# Which of the crystals of three elements has the wanted minimum direct gap

Task: pick out, from 14 crystals of three elements, one with a minimum direct gap of 3.53 eV (within 0.10 eV). The minimum direct gap comes from HSE06 runs in VASP, one crystal per run. The calculations used structures already relaxed with a different method, rev-vdW-DF2. The mean atomic mass of each candidate is known in advance. Here it is.

```
candidate  structure  mean atomic mass (u)
Ba2Bi2Se5      P-3m1                120.83
Cd2Bi2Se5      P-3m1                115.29
Sn2OF2          C2/m                 58.28
TlAuI4        P2_1/c                151.49
Sr2Bi2Se5      P-3m1                109.78
Sc2Ge2S5       P-3m1                 43.94
B2SbN3      P6_3/mcm                 30.90
Pb4Se3S         Pmm2                137.22
GeSiO3           R-3                 29.74
Ge3SnBr8       P-6m2                 81.32
V2PbO6          C2/m                 45.01
Pb2SO          P-4m2                115.61
CdSnO2          P4mm                 65.78
InBN2           P3m1                 38.41
```

We use a rule from earlier results for crystals of three elements. A higher mean atomic mass usually comes with a smaller minimum direct gap. This guides the choice.

Our first choice is Ge3SnBr8. The calculation gives 2.91 eV.

This is below the target. Next comes Sn2OF2, whose mean atomic mass is lower: 58.28 u. It gives 3.46 eV.

So this crystal is the one sought. We stop here.